The question here is which of 11 crystals of four elements has a formation energy of -2.182 eV/atom, within 0.080 eV/atom. The formation energy is calculated with PBE in Quantum ESPRESSO 7.5, one candidate at a time. Each candidate's mean atomic mass is known in advance and appears in the table below.

```
candidate,structure,mean atomic mass (u)
Sc2AlCu3O6,C2/m,33.6
Zr3HfV2Re6,P3m1,139.3
Ba2LaFeO6,Fm-3m,56.5
Ca3HfAs2C,P-6m2,65.8
InGaZnO4,R3m,44.8
Li2CdSiO4,C222_1,27.3
MnGaNiAg,P4mm,72.8
ZnCdHg8S10,C222,105.2
Sc4Ga3BN8,Pm,32.0
Al2GaP2N,P3m1,33.3
Ca2AlAuO4,P4/mmm,46.0
```

Among crystals of four elements, a higher mean atomic mass has mostly gone with a higher formation energy in earlier results. We use this to pick the next candidate. The first candidate is Zr3HfV2Re6, whose formation energy comes out at -0.391 eV/atom. The result lies above the target, so the search moves to a lower mean atomic mass. Ca3HfAs2C, at 65.8 u, gives -0.497 eV/atom. The value is too high, which points to a lower mean atomic mass. The next choice, Li2CdSiO4 at 27.3 u, yields -2.151 eV/atom. This crystal meets the target of -2.182 eV/atom, and the search stops after three runs.